For Ge6SnPb (Pm), the biaxial strain in the (100) plane is to be found at which the in-plane stress equals 1.0 GPa to within 0.2 GPa. The question is answered by calculations with MACE-MPA-0, using MACE. No settings other than -2, -1, +1 and +2 % were considered in the calculations.

The search is started at −1 %, where −1.1 GPa is obtained. The next run used +2 %, which gave 1.8 GPa. This setting was chosen on the side indicated by physics, since more stretching needs more tensile stress and the preceding value was too low. A straight line through the last two runs reaches the target at about +1.2 %. The nearest available setting is +1 %, which gives 1.0 GPa. This value lies within the tolerance, so the search was concluded after three runs.